For ZrTiW2Si4 (Pmm2), which pressure gives a density of states near the Fermi level of 0.323 states/eV per atom? Within 0.006 states/eV per atom is close enough. Calculations with LAK in VASP will tell. The calculations used structures already relaxed with a different method, r2SCAN. The available settings are 0, 4, 8 and 16 GPa. No others can be run.

To begin, we take 16 GPa. This yields 0.308 states/eV per atom. Starting at an extreme setting gave a value that was too low. Only one direction is now open. The next run uses 4 GPa and returns 0.365 states/eV per atom. The target is now bracketed by 4 GPa and 16 GPa. In between lies 8 GPa. There the value is 0.336 states/eV per atom. Settings 8 GPa and 16 GPa sit next to each other. Their results lie either side of 0.323 states/eV per atom. Neither falls within the tolerance. The best available is 8 GPa, at 0.336 states/eV per atom. Drawing a line between the two results gives about 11.7 GPa.